Question: which of the 9 crystals that contain selenium has a density of 4.117 g/cm³, within 0.200 g/cm³? I calculate the density with PBEsol in VASP 6.6.1, one candidate at a time.

For all candidates the mean atomic mass is known beforehand, as listed here:

```
candidate    structure  mean atomic mass (u)
Tl2PbSe3          C2/m                 142.1
Pb5Te4Se        I4/mmm                 162.5
HfSnSe4           R-3m                 102.2
BaPSe3          P2_1/c                  81.0
Mg2SeS           P-4m2                  39.9
Na4SrSeC         P-6m2                  38.7
Li2SeS          P6_3mc                  31.2
Mg3CdTe2Se2         Pm                  74.8
Ga2CdSe4          Aem2                  81.1
```

I go by a trend from earlier results for crystals that contain selenium: the ones with a higher mean atomic mass mostly also have a higher density. The first crystal I calculate is Ga2CdSe4, with a density of 5.341 g/cm³. Since the value is too high, I pick Mg2SeS, whose mean atomic mass is lower at 39.9 u. Result: 2.730 g/cm³. The linear estimate from the last two results is a mean atomic mass of roughly 61.8 u. The closest remaining candidate is Mg3CdTe2Se2, at 74.8 u. Result: 4.136 g/cm³. It matches 4.117 g/cm³ within the tolerance, so this is the crystal I wanted.